Finding the pressure at which AlRh (CsCl type) attains a chosen lattice parameter a

The aim here is to find at which pressure the lattice parameter a of AlRh (CsCl type) comes to 2.9436 Å, within 0.0010 Å. I answer this with LDA calculations in SIESTA 5.4.2. Calculations can be carried out only at the following settings: 0, 1.5, 3 and 6 GPa.

I began at 0 GPa and obtained 2.9542 Å.
Given that pressure usually shortens the lattice parameters, and that the value so far was too high, the appropriate next setting was 1.5 GPa. At this setting I found 2.9476 Å.
A straight line through the last two runs reaches the target at about 2.4 GPa. The nearest available setting is 3 GPa, which gave 2.9412 Å.
For the adjacent settings 1.5 GPa and 3 GPa, the results enclose 2.9436 Å but remain outside the tolerance. I found the closest agreement for 3 GPa, with 2.9412 Å. Linear interpolation between 1.5 GPa and 3 GPa suggests that the target corresponds to about 2.4 GPa.